Matching a wanted Fermi velocity within crystals that contain tin

We seek a crystal among 12 crystals that contain tin with a Fermi velocity of 2.52 ×10⁵ m/s, within 0.20 ×10⁵ m/s. The Fermi velocity is computed for one candidate at a time. The calculations use r2SCAN+rVV10 in VASP 6.6.1. The crystal structures were relaxed beforehand with PBEsol.

The mean atomic mass is known for all candidates. The table gives it.

```
candidate  structure  mean atomic mass (u)
NiCuPdSn       F-43m                 86.84
MnAgPtSn       F-43m                119.15
SrGeSn         P-6m2                 92.99
VGeSnC          P3m1                 63.57
NiCuAuSn       F-43m                109.48
MnNi2Sn      Heusler                 72.76
ZrNi2Sn      Heusler                 81.83
HfNi2Sn      Heusler                103.65
Fe3Sn          Fm-3m                 71.56
TiMoSnC         Pmm2                 68.63
ZrCo2Sn      Heusler                 81.95
InAg2Sn       P4/mmm                112.32
```

The choice rests on earlier results for crystals that contain tin. There, a higher mean atomic mass mostly comes with a higher Fermi velocity.

The search begins with MnAgPtSn. It gives 7.54 ×10⁵ m/s.

This is too high. So a crystal with a lower mean atomic mass comes next. That is NiCuPdSn, with a mean atomic mass of 86.84 u. It gives 7.44 ×10⁵ m/s.

The value is too high. We choose TiMoSnC, whose mean atomic mass is lower, at 68.63 u. It returns 2.48 ×10⁵ m/s.

This matches the target of 2.52 ×10⁵ m/s. The crystal sought is found after three runs.